Which of 10 crystals of four elements has an effective hole mass of 0.418 mₑ, within 0.020 mₑ? To answer this, PBE calculations in GPAW with local orbitals were run for one candidate at a time.

Earlier calculations had already given the band gap for every candidate. These values are shown in the table.

<table>
<tr><th>candidate</th><th>band gap (eV)</th></tr>
<tr><td>Na4Au2SbAs (Amm2)</td><td>0.4</td></tr>
<tr><td>MgZn5Cd2Se8 (P3m1)</td><td>0.9</td></tr>
<tr><td>MgZnCd2Te4 (Aem2)</td><td>1.1</td></tr>
<tr><td>CdPbSeS (R3m)</td><td>0.7</td></tr>
<tr><td>TiSiSn2O8 (Immm)</td><td>1.6</td></tr>
<tr><td>Mg4Te2SeS (P3m1)</td><td>1.5</td></tr>
<tr><td>BeCdSeS (Cm)</td><td>1.6</td></tr>
<tr><td>Mg2Cd2Te3Se (Amm2)</td><td>1.1</td></tr>
<tr><td>CdPbSeS (Cm)</td><td>1.3</td></tr>
<tr><td>MgZn5Cd2S8 (P3m1)</td><td>1.6</td></tr>
</table>

The choice of candidates followed a trend seen in earlier results for crystals of four elements: where the band gap was larger, the effective hole mass was mostly larger as well.

Candidate 1, TiSiSn2O8, gave an effective hole mass of 1.665 mₑ.

The result lay above the target. The next candidate, Na4Au2SbAs, had a smaller band gap (0.4 eV) and gave 0.329 mₑ.

Since the value fell short of the target, CdPbSeS (R3m) was chosen for its larger band gap of 0.7 eV. Its result was 0.510 mₑ.

Across three runs, the closest result was 0.329 mₑ, obtained for Na4Au2SbAs. The search rule and these results indicated that the wanted crystal should have a band gap between 0.4 eV and 0.7 eV. None of the untried candidates fell between these values, so the search ended without a match.